Target effective hole mass 0.486 mₑ, tolerance 0.050 mₑ, among 10 crystals of two elements. Calculations one candidate at a time, LDA in ABINIT.

Candidates and their band gap from prior calculations:

```
candidate    structure  band gap (eV)
AlP        zinc blende          1.420
GeTe               R3m          0.380
SiS2         CdI2 type          1.197
BN                 R3m          3.982
SiC        zinc blende          1.311
PbTe         rock salt          0.576
PdAs2             C2/c          0.340
CdF2          fluorite          3.005
GaS              P-6m2          1.370
SnO2            P6_3mc          1.650
```

The choice of candidate relies on earlier results for crystals of two elements, in which a larger band gap mostly came with a larger effective hole mass. For BN, calculated first, the result is 0.891 mₑ. Since the value is above the target, CdF2 follows, with its smaller band gap of 3.005 eV. It gives 2.809 mₑ. Contrary to the expected trend, CdF2 ends up further from the target. The band gap does not account for everything. A smaller band gap should lower the result. Candidate PdAs2 (0.340 eV) gives 0.195 mₑ. From a linear estimate the target lies at a band gap of about 0.637 eV. PbTe, with 0.576 eV, comes nearest of those left and gives 0.088 mₑ. PbTe does not follow the rule of thumb: its result is further from the target. Other factors besides the band gap play a part. Since the value is below the target, SiS2 follows, with its larger band gap of 1.197 eV. It gives 0.469 mₑ. This crystal is the one sought. Search complete.